### Which of the crystals that contain lead has the wanted band gap

This record follows a search through 11 crystals that contain lead for a band gap of 1.38 eV, within 0.20 eV. Each candidate is calculated in turn with HSE06@PBE, using GPAW 26.7.0. The crystal structures were relaxed beforehand with a different method, r2SCAN+D3(BJ).

The following table lists the known mean atomic mass of each candidate.

\begin{tabular}{lrr}
\hline
candidate & structure & mean atomic mass (u) \\
\hline
HgPbSe2 & R3m & 141.43 \\
HgPbTe2 & R3m & 165.75 \\
PbI2 & P6\_3mc & 153.67 \\
SrPbCl4 & P4/nmm & 72.77 \\
SrPbBr4 & P4/nmm & 102.41 \\
CdPbTe2 & R3m & 143.70 \\
BaPbF4 & P4/nmm & 70.09 \\
PbBr4 & P-43m & 105.36 \\
SrPbH4 & P4/nmm & 49.81 \\
HgPbS2 & R3m & 117.98 \\
CaPbF4 & P4/nmm & 53.88 \\
\hline
\end{tabular}

In earlier results for crystals that contain lead, the band gap was mostly smaller when the mean atomic mass was higher. The next candidate is chosen with this in mind.

We start with CaPbF4. Its band gap is 5.27 eV. The value is too high, which points to a higher mean atomic mass. The next choice, CdPbTe2 at 143.70 u, yields 0.86 eV. A straight line through the last two results puts the target at a mean atomic mass of about 133.11 u. Of the remaining candidates, HgPbSe2 comes nearest (141.43 u), and it gives 1.02 eV. The value lies below the target. The next candidate, PbBr4, has a lower mean atomic mass of 105.36 u and yields 1.48 eV. This crystal is the one the search was for. It took four runs to find it.